### Finding the strain along [100] under uniaxial stress that gives CoB (Cmcm) a chosen volume per atom

For CoB (Cmcm), the volume per atom is to reach 7.85 Å³, within 0.01 Å³. The strain along [100] under uniaxial stress needed for this is found with PET-OMat-S calculations in UPET. Values can be obtained at -1.2, 0, +1.2 and +2.4 %, but not in between.

The search starts at 0 %. This gives 7.82 Å³. The result so far is too low. Since stretching a crystal usually gives it more volume, the next setting is +2.4 %. It gives 7.88 Å³. By a linear estimate from the last two runs, the target lies at about +1.2 %. The next run is at +1.2 %, the closest setting. It gives 7.85 Å³. With this, the target is reached. Three runs were needed in total.